For Nb4N5 (I4/m), find the share of N replaced by C that gives a formation energy of −0.105 eV/atom, to within 0.060 eV/atom. You compute each setting with PET-OMAD-S in UPET. For this task, you pick your runs from 0, 20, 60, 80 and 100 % and from nothing else.

The first run, at 60 %, gives −0.539 eV/atom.

Too low, and with only one point you cannot tell the direction. The next run, at 0 %, gives −1.247 eV/atom.

From a linear estimate, the target lies at about 97 %. You run the nearest setting, 100 %, which gives −0.082 eV/atom.

This lies within the tolerance, so the search stops.